Wanted is the share of As replaced by P at which the Debye temperature of PdAs2 (C2/c) comes to 369 K, give or take 5 K. The answer comes from calculations with LDA in the unnamed plane-wave code. Runs are possible only at 0, 25, 50 and 75 %.

The first run, at 75 %, gives 401 K. The first run used a setting at one end of the range. Its value was too high. Only settings on one side remain. The next run uses 25 %. It gives 335 K. A straight line through the last two runs reaches the target near 51 %. The nearest available setting is 50 %, which gives 366 K. The target is met at 50 %, with 366 K. That took three runs.